**A crystal with a chosen maximum zone-centre phonon frequency without LO shift among crystals of space group C2/m that contain sulfur**

Finding which of the 14 crystals of space group C2/m that contain sulfur has a maximum zone-centre phonon frequency without LO shift of 219.9 cm⁻¹, within 8.0 cm⁻¹, meant calculating the candidates one after the other, which I did with PET-OMAD-S in UPET 0.3.1.

I started from the known mean atomic mass of each candidate, listed in the table below.

| candidate | mean atomic mass (u) |
|---|---|
| MgCuS2 | 38.0 |
| Pb10SeS9 | 122.0 |
| LaAg2PS4 | 64.2 |
| GaInS3 | 56.1 |
| Sr3Nb4Pb3S16 | 68.0 |
| Pb6Te3Se2S | 151.3 |
| CdPb5S6 | 111.7 |
| CdSn5S6 | 74.9 |
| Ge5Sn2S7 | 58.9 |
| ZrPtSn2S8 | 65.0 |
| Ge4Te2SeS | 82.1 |
| Pb6Te2SeS3 | 139.5 |
| ZrTiSn2S8 | 52.7 |
| Ge4SnSe4S | 75.7 |

Among crystals of space group C2/m that contain sulfur, a higher mean atomic mass has mostly gone with a lower maximum zone-centre phonon frequency without LO shift in earlier results, which helped decide which candidate to try.

To begin with I took Ge4SnSe4S, which gave 180.9 cm⁻¹.

That is too low, so next I took a crystal with a lower mean atomic mass: Ge5Sn2S7, whose mean atomic mass is 58.9 u. It gave 236.8 cm⁻¹.

A straight line through the last two results puts the target at a mean atomic mass of about 64.0 u. Of the crystals left, LaAg2PS4 comes nearest, at 64.2 u, and it gave 283.3 cm⁻¹.

Contrary to the rule of thumb, LaAg2PS4 took the value further from the target, which shows that the mean atomic mass does not decide everything. The search went on nonetheless. Being too high, the result pointed to a crystal with a higher mean atomic mass. That was CdSn5S6, at 74.9 u, with a result of 221.5 cm⁻¹.

That makes this crystal the one being looked for, and the search stops here.